For ZnCdO2 (P4/mmm), find the strain along [001] under uniaxial stress that gives a density of 7.42 g/cm³, to within 0.01 g/cm³. You compute each setting with r2SCAN+D4 in VASP 6.6.1. For this task, you pick your runs from 0, +1.2, +2.4 and +3.6 % and from nothing else.

A first calculation at 0 % gives 7.52 g/cm³. The current value is too high. From physics we know that stretching a crystal usually lowers its density, so +1.2 % is the sensible next choice. It yields 7.49 g/cm³. Drawing a straight line through the last two results puts the target near +4.0 %. The run at +3.6 %, the nearest setting, gives 7.42 g/cm³. This lies within the tolerance, so the search stops.